## Solving for the pressure at which GeO2 (rutile) reaches a target volume per atom

Task: find the pressure that brings the volume per atom of GeO2 (rutile) to 9.232 Å³. The result may deviate by 0.020 Å³. We compute with PBEsol in VASP. The available settings are 0, 2.5, 5, 7.5 and 10 GPa. No others can be used.

A run at 7.5 GPa comes first. It returns 9.141 Å³.

The value so far is too low. We know that pressure lowers the volume per atom. The next setting is therefore 5 GPa. It gives 9.230 Å³.

This matches the target of 9.232 Å³ within the tolerance. The search ends after two runs.